Task: find the number of layers at which AlHO2 (Cmc2_1) has a minimum direct gap of 5.282 eV, within 0.008 eV. The runs use r2SCAN+D3(BJ) in GPAW 26.7.0. The available settings are 1, 2, 3 and 5 layers, and no others.

Start at 2 layers. The result is 5.225 eV.

Too low, and one run gives no direction. A second run follows at 1 layer. It gives 5.059 eV.

The value moved away from the target. We turn around and run at 5 layers. It gives 5.279 eV.

This is within the tolerance. The search ends.